We search 12 crystals of three elements for a density of 9.678 g/cm³, within 0.200 g/cm³, running PBE in VASP for one candidate at a time. The table below gives the known mean atomic mass of every candidate.

```
candidate  structure  mean atomic mass (u)
In2TeBr4        P6mm                  96.7
ZrNb3N         P-6m2                  76.8
NaWN2         P4/mmm                  58.7
PtSeS4            P1                  67.0
TiBrF3           R3m                  37.0
Li3GeN           R3m                  21.5
KNb2W2          P4mm                 118.5
RbNa3Te2      P6/mmm                  68.3
BeB3N3          P6mm                  11.9
Ga4SeS3         P3m1                  56.8
Sc2As3Se3       Pmmm                  68.9
Hf2NbN2       P6/mmm                  95.6
```

Earlier results for crystals of three elements point to a trend. A higher mean atomic mass mostly comes with a higher density, so we pick candidates accordingly.

For TiBrF3, the first crystal calculated, the density is 2.253 g/cm³. That's too low, so next is a crystal with a higher mean atomic mass: KNb2W2, at 118.5 u. It gives 9.728 g/cm³. The value is within the tolerance, so the search ends with this crystal after two runs.